## What strain along [001] under uniaxial stress gives Ga4Sb3As (P-43m) the transverse strain we are after

The question was at which strain along [001] under uniaxial stress the transverse strain of Ga4Sb3As (P-43m) reaches -0.6 %, to within 0.1 %. I've tried to answer it with LDA calculations in CP2K 2026.2. The set-up only allows runs at -2, -1, +1 and +2 %, so I can't check any intermediate values.

Starting at -1 %, I obtained 0.3 %. So far the value had come out too high. As a crystal that is stretched in one direction usually shrinks across it, the sensible next step was +2 %, and that run gave -0.6 %. That falls within the tolerance, so no further runs were needed.